Using UPET with PET-MAD-S 1.6, we calculate the elastic constant C33 of 10 crystals of space group I-4m2 one at a time until one comes within 3.00 GPa of 58.12 GPa.

The volume per atom of every candidate is already known from earlier calculations. The table below collects these values.

| candidate | volume per atom (Å³) |
|---|---|
| AlGa4As5 | 22.8 |
| Al2InAs2P | 23.8 |
| AlGa4P5 | 20.3 |
| Mg3Te2Se | 31.1 |
| ZrHfTi2N4 | 10.8 |
| Cd4HgSe5 | 29.0 |
| InCuAg2 | 16.8 |
| Be2Cd3Se4S | 22.9 |
| Sn4Pb | 36.8 |
| AlGa4Sb5 | 29.0 |

For crystals of space group I-4m2, a larger volume per atom has mostly gone along with a lower elastic constant C33 in earlier results. That trend guides which candidate to try. We begin with InCuAg2, whose elastic constant C33 comes out as 104.61 GPa. Too high, so a larger volume per atom is called for. The next choice is AlGa4P5, at 20.3 Å³, and it yields 122.73 GPa. Here the trend fails: AlGa4P5 lands further from the target, so factors other than the volume per atom must play a part. The search goes on. With the result above the target, we try Al2InAs2P, whose volume per atom of 23.8 Å³ is larger. Its result is 99.80 GPa. A linear estimate through the two most recent results gives a volume per atom of about 30.2 Å³. Of the candidates still available, Mg3Te2Se lies nearest at 31.1 Å³, and its result is 51.30 GPa. With the result below the target, we try Cd4HgSe5, whose volume per atom of 29.0 Å³ is smaller. Its result is 58.18 GPa. That makes it the crystal the search was after, and it ends after five runs.